For SrHfCu2Sb4 (P4mm), which pressure brings the density to 8.02 g/cm³? We accept a result within 0.03 g/cm³. Calculations are done with PBE, using Quantum ESPRESSO 7.5. Runs are possible only at 0, 2, 4 and 6 GPa.

Starting at 0 GPa gives 7.79 g/cm³. The current result is too low. We know that pressure raises the density. So we move to 4 GPa. The result there is 8.25 g/cm³. The last two runs define a straight line. It meets the target at roughly 2.0 GPa. At 2 GPa, the nearest setting, we get 8.04 g/cm³. The result lies within the tolerance, so the search is over.